# Which strain along [11-20] under uniaxial stress gives In2Te3 (R-3m) the desired mean nearest-neighbour distance

The goal is a mean nearest-neighbour distance of 2.930 Å for In2Te3 (R-3m), within 0.001 Å. We vary the strain along [11-20] under uniaxial stress and calculate with r2SCAN+D3(BJ) in the unnamed plane-wave code. Calculations are available only at 0, +1.5, +3 and +4.5 %.

We start at +3 %. This gives 2.917 Å. This falls short of the target. A single run gives no direction. At +1.5 %, the result is 2.924 Å.

Drawing a straight line through the last two results points to about +0.2 %. At the nearest setting, 0 %, the result is 2.930 Å. The result lies within the tolerance. The search ends after three runs.